The question addressed here is what strain along [110] under uniaxial stress gives Ba2ZrTiO6 (P4/mmm) a band gap of 2.122 eV, within 0.006 eV. It is answered by a sequence of r2SCAN calculations in VASP 6.6.1. Calculations are available only at the following settings: -1.5, 0, +1.5 and +3 %.

The first run, at 0 %, gives 2.227 eV. This is above the target. Since a single run does not show which direction to take, a second run is made at −1.5 %. It gives 2.240 eV. The change went the wrong way. The setting is therefore moved to the other side, to +1.5 %, where the result is 2.175 eV. A straight line through the last two runs reaches the target at about +3.9 %. The nearest available setting is +3 %, which gives 2.119 eV. The deviation from the target is within the tolerance, and the search stops here.